The question is at which share of Li replaced by Ag the lattice parameter a of LiBeP (P4/nmm) comes to 3.676 Å, within 0.005 Å. It was answered by calculations with PET-OMat-S using UPET 0.3.1. The settings available for the runs are limited to 0, 25, 50, 75 and 100 %.

The calculation at 0 %, the first of the series, gave 3.607 Å. Since the first run, at the outermost setting, gave too low a value, only one direction was left open. Accordingly, 25 % was examined next, and 3.624 Å was obtained. The change was in the correct direction but insufficient. A run at 75 %, further along, gave 3.676 Å. The value agrees with the target of 3.676 Å within the tolerance, and the search was therefore stopped after three runs.